For SnO2 (rutile), which share of Sn replaced by Ge gives a volume per atom of 11.0 Å³, within 0.1 Å³? We answer this with calculations in SIESTA, using PBEsol+D3(BJ). A run may be requested at 0, 25, 50, 75 and 100 %, but not at any other setting.

At 25 %, the starting point, the result is 11.7 Å³. The result exceeds the target, but it does not tell us which way to go. A second run at 50 % gives 11.0 Å³. The result falls within the tolerance, so no further runs are needed. In all, two runs were made.